Screening crystals of three elements for a target minimum direct gap

Which of 10 crystals of three elements has a minimum direct gap of 3.3 eV, to within 0.1 eV? To answer this, candidates are calculated one after another with SCAN in VASP 6.6.1. Prior to these calculations, all structures were relaxed with r2SCAN.

The mean atomic mass of each candidate is already known and is listed below.

| candidate | mean atomic mass (u) |
|---|---|
| MgGeP2 (P-4m2) | 39.7 |
| Sc4GaN5 (R-3m) | 32.0 |
| Ag2PtCl6 (Fm-3m) | 69.3 |
| CaCO3 (P321) | 20.0 |
| Zr3TiO8 (Amm2) | 37.5 |
| Cd2TeSe (P3m1) | 107.8 |
| K2PtCl6 (Fm-3m) | 54.0 |
| GaInS3 (R3c) | 56.1 |
| TaNbO5 (Immm) | 50.6 |
| GaAlSb2 (R3m) | 85.1 |

For crystals of three elements, earlier results indicate that the minimum direct gap is mostly smaller where the mean atomic mass is higher. This trend is used to choose the next candidate.

The first candidate is TaNbO5, with a calculated minimum direct gap of 2.5 eV. Since the result is too low, the search moves to a lower mean atomic mass. The candidate Zr3TiO8, whose mean atomic mass is 37.5 u, gives 3.3 eV. The calculation for Zr3TiO8 gives 3.3 eV, which meets the target. The search thus ends after two runs.